## Search over pressure for a target density in WS2 (P6_3/mmc)

Calculations with PET-OMat-S+D3(BJ) in UPET were run to find the pressure that brings the density of WS2 (P6_3/mmc) to 7.7 g/cm³, within 0.1 g/cm³. Only the following settings are available for the runs: 0, 2, 4 and 6 GPa.

The search begins at 6 GPa, which gives 8.5 g/cm³. Because pressure raises the density, a value that is too high calls for a move toward 2 GPa. The run there gives 8.1 g/cm³. Still short of the target after a step in the right direction, the search moves on to 0 GPa, which gives 7.8 g/cm³. That is close enough to 7.7 g/cm³, so the search stops after three runs.